For AlN (wurtzite), the biaxial strain in the (10-10) plane is adjusted until the calculated mean nearest-neighbour distance lies within 0.0010 Å of 1.8662 Å. All runs use PBEsol+D3(BJ) in GPAW 26.7.0. Runs can be performed at -3.6, -2.4, -1.2 and 0 %, and at no other setting.

The search begins at −1.2 %, where the value obtained is 1.8755 Å.

The setting −2.4 % is chosen next, since the value so far is too high and stretching a crystal usually moves its atoms apart. The calculation at −2.4 % gives 1.8660 Å. The tolerance is met, and no further runs are needed. The search took two runs.